# A target bulk modulus among crystals that contain nitrogen

Out of 9 crystals that contain nitrogen, we want the one with a bulk modulus of 186.25 GPa, within 5.00 GPa. Candidates are calculated in turn with PBE+D3(BJ), using CP2K 2026.2.

For each candidate, the formation energy is already known from earlier calculations, as listed here.

```
candidate          formation energy (eV/atom)
AlBSbN (R3m)                          -0.1994
Ge2N2O (Cmc2_1)                       -0.4778
AlN (wurtzite)                        -1.5527
GaN (zinc blende)                     -0.5870
AlN (zinc blende)                     -1.5292
GaInSbN (Pmm2)                         0.0811
GaAlN2 (P-4m2)                        -1.0138
B2PN (P-4m2)                          -0.3928
AlInSbN (P3m1)                        -0.0082
```

In earlier results for crystals that contain nitrogen, the bulk modulus was mostly lower where the formation energy was higher. This tells us which candidate to try next.

The first candidate is AlInSbN, and its bulk modulus comes out as 69.29 GPa. Since that is too low, we choose GaAlN2, with a lower formation energy of -1.0138 eV/atom, and obtain 188.17 GPa. That is close enough to 186.25 GPa. This crystal is the answer, and the search took two runs.